Screening of films with (010) faces for a target minimum direct gap

The question addressed is which of 12 films with (010) faces has a minimum direct gap of 1.28 eV, within 0.10 eV. The minimum direct gap is calculated one candidate at a time with PBEsol in VASP.

Earlier calculations provide the mean nearest-neighbour distance of every candidate, as shown below.

```
candidate,crystal structure,film,mean nearest-neighbour distance (Å)
Ag2Se(010),Cmcm,7.8 Å,2.5023
TeO2(010),P2_12_12_1,4.9 Å,1.8683
TiO2(010),Pbcn,5.5 Å,1.8309
LaCN2Cl(010),P2_1/m,6.0 Å,1.7725
Ta2O5(010),Cmmm,6.5 Å,1.9264
AlIn2P3(010),Cc,3.5 Å,2.3933
HfTiO4(010),Pc,15.8 Å,1.9013
AlGa3InAs5(010),Imm2,4.1 Å,2.4214
Pb2TeS(010),C2/m,17.6 Å,2.8641
NaBiS2(010),Fdd2,5.8 Å,2.6059
In2SbAs(010),Cm,6.7 Å,2.6807
KCSN(010),Pbcm,9.9 Å,1.7043
```

The selection is guided by a trend seen in earlier results for films with (010) faces: where the mean nearest-neighbour distance is larger, the minimum direct gap is mostly smaller.

A first calculation was made for Ag2Se(010), giving 1.08 eV.

To bring the result up, a candidate with a smaller mean nearest-neighbour distance is needed. The next calculation is for AlGa3InAs5(010), with a mean nearest-neighbour distance of 2.4214 Å, and gives 1.31 eV.

With this result, the crystal sought is identified, and the search is stopped.